AlN (wurtzite): biaxial strain in the (0001) plane required for a given band gap

This report covers a search for the biaxial strain in the (0001) plane that gives AlN (wurtzite) a band gap of 4.573 eV within 0.020 eV, based on LDA calculations in GPAW 26.7.0. Calculations are restricted to the settings -2.4, -1.6, -0.8 and 0 %.

Run 1 at 0 %: 4.408 eV.

Setting -1.6 % was chosen next. The first run, at the end of the available range, had given a value below the target, which leaves only settings on one side. The run with -1.6 % gives 4.732 eV.

By a linear estimate the target lies at about -0.81 %. The nearest setting, -0.8 %, is run next and gives 4.578 eV.

That meets the target of 4.573 eV within the set tolerance, so no further runs are needed.